Using SIESTA with optB88-vdW, we determine the thickness of a film with (11-20) faces at which the band gap of ZnSe (R3m) comes to 2.27 eV, allowing a tolerance of 0.05 eV. Prior to these calculations, the structures were relaxed with HSE06. Runs are limited to 4, 6, 8 and 10 Å, and no intermediate settings are available.

We begin at 6 Å, which gives 2.39 eV. Because this is above the target and one run cannot show the trend, a second run at 4 Å is needed. It yields 3.00 eV. The last step went the wrong way, so the next run is at 8 Å, on the other side. It gives 2.26 eV. The result is within the tolerance of the target value, so no further runs are needed.